### Results of the transverse speed of sound search over crystals that contain gallium

The question was which of 8 crystals that contain gallium has a transverse speed of sound of 2.11 km/s, within 0.03 km/s. I calculated the transverse speed of sound one candidate at a time with HISS in the unnamed code. The table gives the mean atomic mass, known beforehand, for each candidate.

```
candidate      structure  mean atomic mass (u)
LiGaSe2            I-42d                 58.65
Ga2CuAgTe2SeS         P1                 84.64
Ga2CuAgTe2S2          C2                 78.77
LiGa2AgSe4           I-4                 71.27
GaInAg2TeSe3          P1                 95.60
Mg2GaAgTe4         I-42m                 92.08
Y3GaO              Pm-3m                 70.49
BaMgGa3            I-4m2                 74.16
```

For crystals that contain gallium, previous results suggest that the mean atomic mass and the transverse speed of sound mostly move in opposite directions. Candidates with a higher mean atomic mass should therefore have a lower transverse speed of sound, and I chose on that basis.

The first candidate was Ga2CuAgTe2S2, and its transverse speed of sound came out as 2.16 km/s. That is too high, so the next candidate needed a higher mean atomic mass: Ga2CuAgTe2SeS, with 84.64 u. It gave 2.10 km/s. That puts it within the tolerance, so I stopped the search with this crystal.